The problem is to find which of 11 crystals that contain zinc has a band gap of 4.8 eV, within 0.1 eV. The band gap is calculated with RPBE in GPAW 26.7.0, for one candidate at a time. All structures entered the calculations in the form obtained from an earlier relaxation with PBE. We have at our disposal the mean atomic mass of each candidate, listed in the table below.

\begin{tabular}{lr}
\hline
candidate & mean atomic mass (u) \\
\hline
ZnSe (P4\_2/mnm) & 72 \\
ZnCdH4 (Cmmm) & 30 \\
ZnO (P4\_2/mnm) & 41 \\
ZnSiN2 (Pna2\_1) & 30 \\
MgZn2O3 (I-4m2) & 34 \\
ZnCd3Te2Se2 (Cmm2) & 102 \\
ZnCo3Si5 (P3m1) & 43 \\
ZnCdTe2 (R3m) & 108 \\
Mg2Zn2HF7 (Cm) & 26 \\
MgZnO2 (P3m1) & 30 \\
ZnAlGa3CdO8 (Cm) & 39 \\
\hline
\end{tabular}

Among crystals that contain zinc, a higher mean atomic mass has mostly gone together with a smaller band gap in earlier results. We use this tendency to choose among the candidates.

The first calculation, for MgZn2O3, yields a band gap of 1.5 eV. The value lies below the target, which points to a crystal with a lower mean atomic mass. For Mg2Zn2HF7, with 26 u, the result is 4.8 eV. The value is within the tolerance of the target, and this crystal is the one sought.